Among 11 crystals that contain oxygen, we look for a crystal whose elastic constant C44 equals 47.2 GPa within 2.0 GPa. Each candidate is calculated in turn with SevenNet-0 in SevenNet 0.13.0.

For each candidate, the formation energy is known from earlier calculations and appears in the table below.

```
candidate          formation energy (eV/atom)
HfO2 (fluorite)                         -3.51
Na6IBrO2 (P4/mmm)                       -1.38
Mg2TiSiO6 (R3)                          -2.83
KAuSeO6 (P312)                          -0.56
Mg2Al3GaO8 (R-3m)                       -2.80
HfNbO4 (I4_1/amd)                       -2.88
Li3AsO4 (I4/mmm)                        -1.72
SrZrRu2O6 (Fm-3m)                       -1.44
Mg4ZnO5 (R-3m)                          -2.45
Mg2ZnCdO4 (R-3m)                        -1.93
GaCuO2 (R3m)                            -1.09
```

We rely on earlier results for crystals that contain oxygen, in which a higher formation energy mostly accompanies a lower elastic constant C44, to select among the candidates.

A first calculation for GaCuO2 gives 17.1 GPa. The value falls short of the target, and we choose Mg2ZnCdO4, whose formation energy is lower at -1.93 eV/atom. It gives 48.2 GPa. This crystal is the one sought, and the search ends.